# Strain along [110] under uniaxial stress required for a given mean nearest-neighbour distance of AlAgPtRu2 (I4mm)

Calculations with PBEsol in VASP were used to establish at which strain along [110] under uniaxial stress the mean nearest-neighbour distance of AlAgPtRu2 (I4mm) comes to 2.602 Å, with a tolerance of 0.001 Å. Runs can be carried out at 0, +1.5, +3 and +4.5 % and at no other settings.

The first run, at 0 %, gave 2.612 Å. The first run was made at the extreme end of the available settings, and its result was too high. Only settings on one side therefore remain, and +1.5 % was taken next. It gave 2.602 Å. This lies within the tolerance, and the search was completed.